# A target minimum direct gap among crystals with the cubic perovskite structure

Target: a minimum direct gap of 0.97 eV, within 0.10 eV, among 12 crystals with the cubic perovskite structure. Candidates were calculated one by one with LDA (VWN) in FLEUR MaX-R8.1. The geometries used here come from an earlier relaxation with PBEsol. For all candidates the mean atomic mass is already available:

\begin{tabular}{lr}
\hline
candidate & mean atomic mass (u) \\
\hline
CsCdBr3 & 97.0 \\
CsCdF3 & 60.5 \\
CaLiH3 & 10.0 \\
BaTiO3 & 46.6 \\
LaAlO3 & 42.8 \\
MgTiO3 & 24.0 \\
BaLiH3 & 29.5 \\
CsSnF3 & 61.7 \\
LiMgF3 & 17.6 \\
SnPbO3 & 74.8 \\
TiGeO3 & 33.7 \\
CsPbCl3 & 89.3 \\
\hline
\end{tabular}

Among earlier results for crystals with the cubic perovskite structure, those with a higher mean atomic mass mostly have a smaller minimum direct gap, which guides the choice here.

Starting with BaTiO3, we obtain 1.84 eV.

That is too high, so next is a crystal with a higher mean atomic mass: CsSnF3, at 61.7 u. It gives 1.37 eV.

A linear estimate from the last two points suggests a mean atomic mass near 74.6 u. The closest remaining candidate is SnPbO3, at 74.8 u, giving 2.37 eV.

With SnPbO3 the result drifted away from the target, against expectation from the mean atomic mass. So the mean atomic mass is not all that counts, and we went on. To bring the value down, the next candidate is CsCdBr3, with a higher mean atomic mass of 97.0 u. Its result is 0.95 eV.

That identifies the crystal sought, and no further candidates are needed.